This section looks for a volume per atom of 9.73 Å³, to within 0.70 Å³, among 8 crystals that contain germanium. The volume per atom of each candidate is computed separately with PBEsol in ABINIT. The known mean atomic mass of the candidates is as follows.

| candidate | structure | mean atomic mass (u) |
|---|---|---|
| WGeO5 | I4mm | 48.07 |
| TiGe2SnO6 | P4/mmm | 40.78 |
| ZrPtGe | half-Heusler | 119.64 |
| ZnGeN2 | P3m1 | 41.51 |
| Si2GeSnO8 | Pm | 31.29 |
| Ca2Ge | antifluorite | 50.93 |
| MgGeO3 | Pnma | 28.99 |
| GeSb2Te2Se2 | R-3m | 104.18 |

Earlier results for crystals that contain germanium show that those with a higher mean atomic mass mostly have a larger volume per atom. This trend guides the choice of candidates.

The first candidate is ZnGeN2, with a volume per atom of 11.49 Å³. The value is too high, so we turn to Si2GeSnO8, whose mean atomic mass is lower at 31.29 u. Its result is 9.26 Å³. This crystal satisfies the tolerance and is the one looked for, and the search concludes after two runs.